Which of the films that contain molybdenum has the wanted density of states near the Fermi level?

Which of 12 films that contain molybdenum has a density of states near the Fermi level of 0.408 states/eV per atom, within 0.020 states/eV per atom? We calculate the density of states near the Fermi level with PBEsol in GPAW 26.7.0, one candidate at a time. The table below collects the mean nearest-neighbour distance of the candidates, taken from earlier calculations.

\begin{tabular}{lrrr}
\hline
candidate & crystal structure & film & mean nearest-neighbour distance (Å) \\
\hline
Nb2MoSi6(001) & C222 & 6.5 Å & 2.55 \\
MoP2(010) & Cmc2\_1 & 5.6 Å & 2.28 \\
TiMoC(100) & I-4m2 & 6.3 Å & 2.02 \\
Co2MoB4(001) & Immm & 12.4 Å & 1.93 \\
VMoGe4(100) & P2\_1/m & 12.6 Å & 2.55 \\
CrMo2Sn6(0001) & – & 7 Å, Mo at the surface & 2.80 \\
Ta2Mo(110) & – & 14 Å, Mo at the surface & 2.70 \\
WMoGe2(10-10) & P-3m1 & 5.4 Å & 2.59 \\
TiMo2Si6(001) & C222 & 6.5 Å & 2.51 \\
Fe2MoB4(001) & Immm & 18.8 Å & 1.94 \\
MoC(10-10) & NiAs type & 7.5 Å & 2.12 \\
CdMo6Sn(0001) & – & 9 Å, Cd at the surface & 2.66 \\
\hline
\end{tabular}

In earlier results for films that contain molybdenum, the mean nearest-neighbour distance and the density of states near the Fermi level mostly rise together, so a larger mean nearest-neighbour distance points to a higher density of states near the Fermi level. This guides the choice. For Nb2MoSi6(001), the first candidate, the calculated density of states near the Fermi level is 0.943 states/eV per atom. That is too high. Moving to a smaller mean nearest-neighbour distance, we take Co2MoB4(001), whose mean nearest-neighbour distance is 1.93 Å. Its result is 0.399 states/eV per atom. This crystal is the one we were looking for, so the search ends after two runs.